This protocol describes a search through 12 crystals that contain gallium for a phonon-limited resistivity at 300 K of 31.58 μΩ cm, within 1.00 μΩ cm. The candidates are calculated one by one with the unnamed plane-wave code at the r2SCAN level.

For each candidate, the Drude plasma energy is known from previous calculations, as listed here.

| candidate | structure | Drude plasma energy (eV) |
|---|---|---|
| Ga2Pt | antifluorite | 8.5 |
| AlGaRu2 | P4/mmm | 7.4 |
| LaAlGa | P-6m2 | 3.8 |
| AlGaNi2 | P4/mmm | 7.3 |
| SrGa2Ag3 | P6/mmm | 5.3 |
| AlGa2AsN2 | P3m1 | 2.5 |
| LaGa2 | I4_1/amd | 3.9 |
| Ti2GaC | R-3m | 4.0 |
| GaNi | CsCl type | 7.4 |
| Zr2GaSb3 | P-4m2 | 3.9 |
| AlGaCo2 | P4/mmm | 3.9 |
| La3GaO | Pm-3m | 4.0 |

Previous results for crystals that contain gallium suggest a rule we can use here: a higher Drude plasma energy mostly comes with a lower phonon-limited resistivity at 300 K. We pick candidates accordingly. The first candidate is AlGaRu2. Its phonon-limited resistivity at 300 K comes out as 8.68 μΩ cm. We are below the target and go to a lower Drude plasma energy: the calculation for SrGa2Ag3, with a Drude plasma energy of 5.3 eV, yields 31.67 μΩ cm. This crystal is therefore the one we were looking for, and the search ends after two runs.